**The volume per atom as a criterion for choosing among crystals that contain hafnium**

This section searches 15 crystals that contain hafnium for a volume per atom of 25.217 Å³, with a tolerance of 0.400 Å³. The calculations use PBE in VASP and proceed candidate by candidate. For each candidate, the mean atomic mass is known in advance, as listed below.

<table>
<tr><th>candidate</th><th>structure</th><th>mean atomic mass (u)</th></tr>
<tr><td>ZrHfSi2Ge2</td><td>C2</td><td>78.52</td></tr>
<tr><td>ZrHfSn2O8</td><td>I-4</td><td>52.93</td></tr>
<tr><td>Hf2SiSnO8</td><td>Cmm2</td><td>52.65</td></tr>
<tr><td>Hf2TiTaO8</td><td>P2/m</td><td>59.48</td></tr>
<tr><td>Zr2HfMoO8</td><td>P-4m2</td><td>48.74</td></tr>
<tr><td>Hf6V7Ni</td><td>P6_3/mmc</td><td>106.16</td></tr>
<tr><td>HfCr2Ge2</td><td>P2/c</td><td>85.55</td></tr>
<tr><td>HfTiPb2O6</td><td>Fm-3m</td><td>73.68</td></tr>
<tr><td>ZrHfTi2Re8</td><td>P3m1</td><td>154.59</td></tr>
<tr><td>ZrHf2C2N</td><td>P3m1</td><td>81.04</td></tr>
<tr><td>HfSi5Ge2C4</td><td>Pmm2</td><td>42.68</td></tr>
<tr><td>BaSrHfSnO6</td><td>P4_2/m</td><td>61.81</td></tr>
<tr><td>LuHfNbAl</td><td>Pmm2</td><td>118.34</td></tr>
<tr><td>LuHf</td><td>WC type</td><td>176.73</td></tr>
<tr><td>Hf5SnC6</td><td>P-62m</td><td>90.27</td></tr>
</table>

Earlier results for crystals that contain hafnium show that those with a higher mean atomic mass mostly have a larger volume per atom. This trend guides the choice of the next candidate.

The search starts with Hf2SiSnO8. The result is 11.419 Å³.

Too low a result points to a crystal with a higher mean atomic mass. The choice is LuHf, with 176.73 u. It yields 25.190 Å³.

This value is close enough to the target of 25.217 Å³. The search among the crystals ends here.